Goal for YSc4GaN6 (P4mm): find the pressure that gives a lattice parameter c of 13.59 Å, to within 0.01 Å. Runs are done in VASP at the PBEsol level. Calculations are limited to 0, 3, 6 and 9 GPa.

Beginning with 9 GPa, the value comes out at 13.44 Å. So far the value is too low. Known from physics: pressure usually shortens the lattice parameters. Next run uses 3 GPa and gives 13.59 Å. Close enough to 13.59 Å. Stopped after two runs.